In this example we search for a value of the biaxial strain in the (0001) plane. At that value, the mean nearest-neighbour distance of InP (wurtzite) should be 2.5334 Å, give or take 0.0020 Å. We use PET-OMAD-S+D3(BJ) in UPET 0.3.1 for every run. Only the following settings can be chosen for a run: -2, -1, 0, +1 and +2 %.

Our starting point is +2 %. There the calculation gives 2.5373 Å.

The current value is too high. Here the physics helps, since stretching a crystal usually moves its atoms apart. The next setting is therefore +1 %. It gives 2.5329 Å.

That is what we wanted. The target of 2.5334 Å is reached within the tolerance, and the search ends after two runs.